Screening crystals of space group P-4m2 by effective hole mass

Question: which of 13 crystals of space group P-4m2 has an effective hole mass of 1.3 mₑ, within 0.1 mₑ? The effective hole mass is calculated with PBEsol in Quantum ESPRESSO 7.5, one candidate at a time.

From earlier calculations, the candidates have the following minimum direct gaps:

```
candidate	minimum direct gap (eV)
GaInAsP	0.35
ScGa5N6	1.93
Mg2TeS	1.67
CsTiCuN2	1.02
ScAl2Ga3N6	2.48
HfSnC2	0.85
ZnHgS2	0.44
Al3GaSb2As2	0.76
MgHgSe2	0.54
KYMgN2	1.55
Cd2TeSe	0.37
AlGa2InP4	1.35
LaNbO4	2.05
```

In earlier results for crystals of space group P-4m2, minimum direct gaps and effective hole masses mostly rise together. A larger minimum direct gap thus suggests a larger effective hole mass.

Starting with MgHgSe2, the calculation gives 0.2 mₑ. The result is below the target. A larger minimum direct gap is needed, so CsTiCuN2 (1.02 eV) comes next and gives 1.3 mₑ. This crystal meets the target 1.3 mₑ, and the search ends.